This section determines, by MACE-MPA-0 calculations in MACE 0.3.16, the biaxial strain in the (001) plane that brings the density of HfTiNb2N4 (P2/m) to 8.94 g/cm³ within 0.01 g/cm³. Calculations are available only at the following settings: -1.5, -0.75, 0, +0.75 and +1.5 %.

The search begins at 0 %, where the value obtained is 8.98 g/cm³.

The setting +0.75 % is chosen next, since the value so far is too high and stretching a crystal usually lowers its density. The calculation at +0.75 % gives 8.94 g/cm³.

The deviation from 8.94 g/cm³ is within the tolerance. The search is complete after two runs.